We search 10 crystals of space group R3 for one whose band gap equals 2.32 eV within 0.09 eV. Each candidate requires a calculation with PBE, carried out in SIESTA 5.4.2.

The table below lists the formation energy of every candidate, taken from earlier calculations.

| candidate | formation energy (eV/atom) |
|---|---|
| Ni3IrSi4 | -0.4746 |
| NaLiHfWO6 | -2.5974 |
| LaFeBi2O6 | -1.7146 |
| AlBi3O6 | -1.4824 |
| LaGaIn2O6 | -2.0590 |
| KLi2Ta2Nb2AgO12 | -2.4540 |
| Li2TaNbS6 | -1.0375 |
| Ti2FeNiO6 | -2.3011 |
| Ni3PtSi4 | -0.3707 |
| Nb3AlCuMo3 | -0.0299 |

Among crystals of space group R3, a higher formation energy has mostly been found together with a smaller band gap in earlier results. The search makes use of this.

The first candidate is Ni3PtSi4, and its band gap comes out as 0.00 eV.

Too low. We move to a lower formation energy and take Ti2FeNiO6, whose formation energy is -2.3011 eV/atom. The result is 0.00 eV.

This is too low, so a crystal with a lower formation energy is chosen next: NaLiHfWO6, with a formation energy of -2.5974 eV/atom. It gives 2.69 eV.

According to a straight line through the last two points, the target lies at a formation energy of about -2.5566 eV/atom. The remaining candidate closest to this is KLi2Ta2Nb2AgO12 (-2.4540 eV/atom), giving 2.37 eV.

The result falls within the tolerance, and the search among the crystals stops here after four runs.